The in-plane stress of AlAs (zinc blende) is to be brought to 1.77 GPa, within 0.20 GPa, by adjusting the biaxial strain in the (001) plane. Each setting is calculated with r2SCAN using VASP. Calculations are available only at the following settings: -1.5, -0.75, +0.75 and +1.5 %.

The search begins at −0.75 %, which gives −0.92 GPa.

As the result to date is too low, and because more stretching needs more tensile stress, the search moves to +0.75 %. This gives 0.88 GPa.

The last two runs, joined by a straight line, point to about +1.49 %. The nearest setting that can be used is +1.5 %, giving 1.72 GPa.

As this falls within the tolerance, the search is complete.